**Finding a crystal with a given maximum zone-centre phonon frequency without LO shift among crystals of the CsCl type**

It was to be found which of 11 crystals of the CsCl type reaches a maximum zone-centre phonon frequency without LO shift of 247 cm⁻¹, within 6 cm⁻¹. For this, the candidates were calculated one at a time with PET-MAD-S 1.6, using UPET 0.3.1.

For each candidate the volume per atom was known beforehand from earlier calculations, as shown in the following table.

```
candidate  volume per atom (Å³)
LaAg                       27.3
MgAu                       17.6
RuSi                       12.4
MgAg                       18.0
YAg                        24.0
CdAu                       18.8
YCd                        26.1
CsI                        48.7
MgZn                       17.2
ScAg                       20.0
CsH                        27.9
```

Among crystals of the CsCl type, earlier results indicate that the maximum zone-centre phonon frequency without LO shift is mostly lower where the volume per atom is larger. This served as a guide in the search.

The first calculation was done for ScAg and gave a maximum zone-centre phonon frequency without LO shift of 162 cm⁻¹. To bring the result up, RuSi was taken next, as its volume per atom of 12.4 Å³ is smaller. It gave 246 cm⁻¹. This lies within the tolerance, and the search was stopped after two runs, with this crystal as the result.